The aim is a crystal with a band gap of 3.34 eV, within 0.10 eV, chosen from 14 crystals of space group Cmcm that contain oxygen. Candidates are calculated one by one with r2SCAN in VASP 6.6.1. From earlier calculations I already know the formation energy of each candidate:

| candidate | formation energy (eV/atom) |
|---|---|
| BaSrZr2O6 | −3.636 |
| Y3TaO7 | −3.747 |
| Na2CrO4 | −2.023 |
| CaVO3 | −3.009 |
| BaCuO2 | −1.884 |
| CaCo2O4 | −1.815 |
| VCrO4 | −2.504 |
| Ga2O3 | −1.835 |
| TiAl2O5 | −3.349 |
| ScVO4 | −3.155 |
| ZnPtO3 | −0.943 |
| BaSO4 | −2.455 |
| La3TaO7 | −3.707 |
| CaZrO3 | −3.610 |

Earlier results tell me that, for crystals of space group Cmcm that contain oxygen, the band gap mostly goes down when the formation energy goes up. This guides which candidate I try next.

The first candidate is CaZrO3. It gives 4.15 eV.

That is too high, so I turn to a crystal with a higher formation energy: ScVO4, at −3.155 eV/atom. It gives 3.40 eV.

The result lies within the tolerance of the target, which makes this the crystal I wanted.